For NbN (WC type), the shear strain between [11-20] and [0001] was varied to bring the minimum optical phonon frequency to 474 cm⁻¹, within 2 cm⁻¹. Each run was an optB88-vdW calculation in CP2K. Runs were possible only at the settings 0, +1.2, +2.4 and +3.6 %, so the calculations were limited to these values.

The first run, at 0 %, gave 491 cm⁻¹. With the first result too high at the outermost setting, only one direction was left to search. I then ran +1.2 %, and it gave 489 cm⁻¹. Moving in the same direction, the next run was made at +2.4 %, further on than before. It gave 475 cm⁻¹. This was within the tolerance of the target, so the search ended.